At which biaxial strain in the (001) plane does the volume per atom of TaV2CN2 (Amm2) reach 9.438 Å³, within 0.020 Å³? This was determined with r2SCAN calculations in VASP 6.6.1. Only the settings -2.4, -1.6, -0.8 and 0 % were accessible in the calculations.

A value of 9.341 Å³ is obtained in the first run, at −1.6 %.

Because stretching a crystal usually gives it more volume, a result that is too low points to 0 % as the next setting. That run gives 9.558 Å³.

Joining the last two runs by a straight line gives an estimate of about −0.88 %, and the closest setting that can be used, −0.8 %, gives 9.448 Å³.

Since this is within the tolerance, no further runs are needed, and the search is complete after three runs.